### Finding the biaxial strain in the (001) plane that gives SrLi2Nb2O7 (I4/mmm) a chosen minimum direct gap

Here the task is to find the biaxial strain in the (001) plane that brings the minimum direct gap of SrLi2Nb2O7 (I4/mmm) to 1.996 eV, with a tolerance of 0.005 eV. The runs are done with PBEsol in Quantum ESPRESSO. My calculations are limited to the following settings: -1, 0, +1 and +2 %.

The first run, at −1 %, gives 2.023 eV. My first run used a setting at one end of the range, and the value came out too high. That leaves settings on one side only, so I try 0 % next, which gives 1.995 eV. That is within the tolerance, so I stop here. For exactly 1.996 eV, interpolation between the runs gives about −0.04 %.